This search covers 12 crystals of space group P3m1 that contain sulfur. The target is a bulk modulus of 67.8 GPa, with a tolerance of 0.8 GPa, and I calculate the candidates singly with r2SCAN in GPAW. Before choosing, I collected the mean nearest-neighbour distance of each candidate from earlier calculations, as shown in the following table.

<table>
<tr><th>candidate</th><th>mean nearest-neighbour distance (Å)</th></tr>
<tr><td>Pb3TeSeS</td><td>3.0693</td></tr>
<tr><td>ZnCdSeS</td><td>2.4493</td></tr>
<tr><td>Zn2Hg2SeS3</td><td>2.4188</td></tr>
<tr><td>MgSnPbS3</td><td>2.7926</td></tr>
<tr><td>Hg3TeS2</td><td>2.6127</td></tr>
<tr><td>Mg3HgSe2S2</td><td>2.5052</td></tr>
<tr><td>ZnCdHgS3</td><td>2.4373</td></tr>
<tr><td>ZnHgSeS</td><td>2.4584</td></tr>
<tr><td>Zn3HgSeS3</td><td>2.3752</td></tr>
<tr><td>Cd2HgTe2S</td><td>2.6927</td></tr>
<tr><td>MgZn2S3</td><td>2.3452</td></tr>
<tr><td>Hg3TeSeS</td><td>2.6582</td></tr>
</table>

I used a trend from earlier results for crystals of space group P3m1 that contain sulfur. Those with a larger mean nearest-neighbour distance mostly have a lower bulk modulus.

The first candidate is ZnCdHgS3, with a bulk modulus of 63.5 GPa.

Since the result is too low, I moved to MgZn2S3, whose mean nearest-neighbour distance is smaller at 2.3452 Å. The result is 71.6 GPa.

Drawing a straight line through the two latest results suggests a mean nearest-neighbour distance of roughly 2.3884 Å. The closest remaining crystal is Zn3HgSeS3, at 2.3752 Å, which yields 68.1 GPa.

I therefore ended the search here, since this is the crystal I set out to find.